Selecting from single layers that contain chlorine by electron affinity

The target is an electron affinity of 4.6 eV, within 0.1 eV. The candidates are 8 single layers that contain chlorine. Each is calculated in turn with LDA in GPAW. The geometry of each crystal was first relaxed with PBEsol.

The band gaps below are taken from earlier calculations, one per candidate.

| candidate | band gap (eV) |
|---|---|
| KBiCl4 | 2.57 |
| CrCoCl6 | 0.96 |
| MgCdICl3 | 3.37 |
| LiBiCl4 | 2.73 |
| CdGeCl6 | 2.51 |
| AgBiCl4 | 1.38 |
| MgCdI3Cl | 2.24 |
| MgCdCl4 | 4.23 |

The choice rests on earlier results for single layers that contain chlorine. There, a larger band gap mostly comes with a smaller electron affinity.

1. The search begins with MgCdCl4. It gives 4.0 eV.
2. Too low. The next candidate needs a smaller band gap. We take LiBiCl4, at 2.73 eV. The result is 4.6 eV.

This crystal fits. The search is complete after two runs.